Aim: among 10 crystals that contain cadmium, find one with a maximum zone-centre phonon frequency without LO shift of 187 cm⁻¹, within 7 cm⁻¹. Candidates are calculated one by one with PBE in SIESTA. The mean atomic mass of each candidate is already known and is listed below.

```
candidate	structure	mean atomic mass (u)
MgCd	Fd-3m	68.4
ZnCdSeS	P3m1	72.2
Li2CdGe	Heusler	49.7
CdZnS2	P4/mmm	60.5
InCd2O	Cmcm	88.9
K2CdHgCl6	P4/mmm	60.4
ZnCdTe2	P3m1	108.2
CdHg2Te2S	Imm2	133.5
YCd4BiO4	P4/mmm	81.2
CdPt3	Cu3Au type	174.4
```

Earlier results for crystals that contain cadmium show that those with a higher mean atomic mass mostly have a lower maximum zone-centre phonon frequency without LO shift. This guides the choice here, though the rule is drawn from crystals that contain cadmium only. The first candidate is Li2CdGe, with a maximum zone-centre phonon frequency without LO shift of 365 cm⁻¹. Too high. The next candidate should have a higher mean atomic mass, so CdHg2Te2S (133.5 u) is tried. It gives 223 cm⁻¹. Above the target, so the search moves to a higher mean atomic mass. CdPt3, with 174.4 u, gives 184 cm⁻¹. This is the crystal that was looked for, so the search ends here.